Using PBE+D3(BJ) in GPAW, we search for the number of layers at which the energy above the bulk of CuSbPCl (P3m1) equals 0.88 J/m² within 0.01 J/m². Calculations can be run at 1, 2, 3 and 4 layers and at no other settings.

We start at 1 layer and obtain 0.61 J/m².

Since the first run, at an extreme setting, came out too low, settings on only one side are left. Next: 3 layers, giving 0.86 J/m².

The change went the right way but not far enough. Moving on to 4 layers gives 0.88 J/m².

The result meets the target of 0.88 J/m² within tolerance, and the search is complete.